### Candidates among crystals that contain aluminium for a chosen minimum direct gap

The search covers 13 crystals that contain aluminium, and ends when a candidate with a minimum direct gap of 0.878 eV, within 0.100 eV, is found. Each LDA calculation is done in FLEUR. The crystal structures were relaxed beforehand with PBEsol.

The table below gives the known mean atomic mass of every candidate.

| candidate | structure | mean atomic mass (u) |
|---|---|---|
| AlCuSe2 | R-3m | 62.12 |
| AlAs | wurtzite | 50.95 |
| Y2Al3N5 | R-3m | 32.88 |
| SrLaAlO4 | I4mm | 45.36 |
| Al4SbAs3 | I-42m | 56.81 |
| TiAl2PbO6 | P4/mmm | 40.50 |
| ZnAl2S4 | spinel | 35.37 |
| Sc5AlN6 | P-6m2 | 27.98 |
| Li2AlGaO4 | C2/m | 21.82 |
| Al2GaAs3 | P3m1 | 58.08 |
| Al2InAs3 | Imm2 | 65.59 |
| AlIn4N5 | C2/m | 55.63 |
| AlIn2AsP2 | I-4m2 | 65.58 |

For crystals that contain aluminium, previous results suggest that the minimum direct gap is mostly smaller when the mean atomic mass is higher, and the candidates are chosen with this in mind.

The first calculation, for Sc5AlN6, gives a minimum direct gap of 1.334 eV. Too high, so Y2Al3N5 is chosen next for its higher mean atomic mass of 32.88 u. Its result is 1.476 eV. Y2Al3N5 goes against the expected trend, moving the result away from the target. Other factors besides the mean atomic mass must matter. As the result is too high, the search moves to a higher mean atomic mass, choosing TiAl2PbO6 (40.50 u). This gives 0.985 eV. The last two results, joined by a straight line, reach the target at a mean atomic mass of approximately 42.16 u. The next candidate is therefore SrLaAlO4 (45.36 u), giving 3.189 eV. For SrLaAlO4 the result moves away from the target, which shows that the mean atomic mass does not decide everything. As the result is too high, the search moves to a higher mean atomic mass, choosing Al2InAs3 (65.59 u). This gives 0.894 eV. That matches the target of 0.878 eV, and the search stops after five runs.